# Adjustment of shear strain between [001] and [100] to reach a specified minimum direct gap for Al3AsP2 (Pmm2)

For Al3AsP2 (Pmm2), the shear strain between [001] and [100] yielding a minimum direct gap of 1.435 eV to within 0.005 eV is sought. PBE calculations with VASP are used for this purpose. The accessible settings were limited to 0, +1.2, +2.4 and +3.6 %, and no intermediate values were considered.

At +3.6 %, a value of 1.361 eV is obtained. The value from the first run at an extreme setting was found to be too low, which left settings on one side only. +2.4 % was taken next and gave 1.403 eV.

Linear estimation based on the last two runs gives a setting of about +1.5 %. The run at +1.2 %, the closest available, results in 1.438 eV. This result is within the tolerance, so the search was concluded.